Choice of share of O replaced by S for a target lattice parameter a in ZnAg2SiO4 (Pc)

We look for the share of O replaced by S at which ZnAg2SiO4 (Pc) has a lattice parameter a of 6.3858 Å, within 0.0300 Å. The runs use PBEsol in VASP. Only the following settings are available for calculation: 0, 25, 62.5, 87.5 and 100 %.

At 62.5 %, the first run yields 6.0057 Å. This is too low. One run does not show which way to go, so a second run is made at 87.5 %. It gives 6.2954 Å. A line through the last two points meets the target at about 95 %. The run at 100 %, the nearest setting, yields 6.3705 Å. The tolerance is met, so no further run is needed.